Which of 9 crystals of space group P4/mmm that contain oxygen has a minimum direct gap of 1.89 eV, within 0.09 eV? We calculate minimum direct gap for one candidate at a time, at the PBEsol level with GPAW 26.7.0. Crystal structures were relaxed beforehand with LDA.

Each candidate's mean atomic mass, available beforehand, is tabulated below.

| candidate | mean atomic mass (u) |
|---|---|
| BaSrHf2O6 | 67.79 |
| W3MoO12 | 52.47 |
| TiOF2 | 25.47 |
| ZrHfGe2O6 | 51.10 |
| SrCaHf2O6 | 58.07 |
| BaTi2PbO6 | 53.63 |
| ZrTiGe2O6 | 38.03 |
| Ba2HfTiO6 | 59.70 |
| ZrSnPb2O6 | 72.03 |

Within crystals of space group P4/mmm that contain oxygen, previous results link a higher mean atomic mass mostly to a larger minimum direct gap. The next candidate is chosen with this in mind. The calculation for SrCaHf2O6 comes first and returns 3.77 eV. Next is ZrTiGe2O6, whose mean atomic mass of 38.03 u is lower. Its result is 1.42 eV. Next is ZrHfGe2O6, whose mean atomic mass of 51.10 u is higher. Its result is 1.49 eV. A higher mean atomic mass is needed, and BaTi2PbO6 (53.63 u) is calculated next, returning 1.91 eV. The result matches the target of 1.89 eV, so this crystal is the one sought.